# Pressure required for a specified mean nearest-neighbour distance in NiPdPt2Si4 (Pm)

For NiPdPt2Si4 (Pm), the pressure is varied until the mean nearest-neighbour distance equals 2.3414 Å within 0.0020 Å. Each run is a MACE-MPA-0 calculation in MACE. Calculations can be carried out for 0, 5, 10, 15 and 20 GPa only, and at no other setting.

The search starts at 0 GPa, which gives 2.3878 Å.

Status: too high. Because pressure usually brings the atoms closer together, the search moves to 10 GPa, which yields 2.3628 Å.

A straight line through the last two runs reaches the target at about 18.6 GPa. The nearest available setting is 20 GPa, which gives 2.3406 Å.

This is within tolerance of the target, and the search ends.